The aim here is to find the biaxial strain in the (010) plane that gives In8TeSeS6 (Cm) a density of 4.89 g/cm³ within 0.01 g/cm³. All calculations were done with PET-OMat-S in UPET. Only -1.5, -1, -0.5 and 0 % can be used as settings.

A first run at 0 % results in 4.84 g/cm³.

At this point the result was too low. It is known that stretching a crystal usually lowers its density, so the next run used -1 % and gave 4.93 g/cm³.

A linear estimate from the last two points gives about -0.56 %, so I chose the nearest available setting, -0.5 %. This yields 4.89 g/cm³.

The value is within the tolerance, so the search was complete after three runs.

All runs discussed above are listed in the table that follows, from first to last.

```
strain (%),density (g/cm³)
0,4.84
-1,4.93
-0.5,4.89
```